# Finding a crystal with a chosen volume per atom among crystals that contain sulfur

The question is which of 15 crystals that contain sulfur has a volume per atom of 23.034 Å³, within 0.300 Å³. The volume per atom is calculated for one candidate at a time with r2SCAN+rVV10 in the unnamed code.

The mean atomic mass of each candidate is already known. The table lists it.

| candidate | mean atomic mass (u) |
|---|---|
| GeBi2Te2S2 (I-4m2) | 115.70 |
| In2SeS (Cm) | 85.17 |
| Al2Si2TeS (P2/m) | 44.97 |
| Ta4Te5S3 (Cm) | 121.50 |
| TaCu3S4 (P-43m) | 62.48 |
| In4Se3S (R3m) | 91.03 |
| TiNb2SnSe4S4 (C2/m) | 66.38 |
| Sn4Te2SeS (P4/mmm) | 105.13 |
| ZrSnTe2S2 (P-6m2) | 88.21 |
| Sb4Te4SeS (Pm) | 110.85 |
| SiS2 (P2_1/c) | 30.74 |
| TaSn2SeS5 (Cm) | 73.07 |
| PdGeS3 (C2/m) | 55.05 |
| In4Te3S3 (C2/m) | 93.83 |
| In4Se3S3 (P2/m) | 79.24 |

For crystals that contain sulfur, the mean atomic mass and the volume per atom tend to rise together. A higher mean atomic mass usually means a larger volume per atom. The search uses this pattern.

1. The calculation for In4Se3S comes first. Its volume per atom is 28.656 Å³.
2. The target is lower. Hence Al2Si2TeS is tried, whose mean atomic mass is lower at 44.97 u. Its value is 24.398 Å³.
3. The value is too high. The search moves to a lower mean atomic mass. For SiS2, with 30.74 u, the result is 22.871 Å³.

This crystal is the one that was looked for.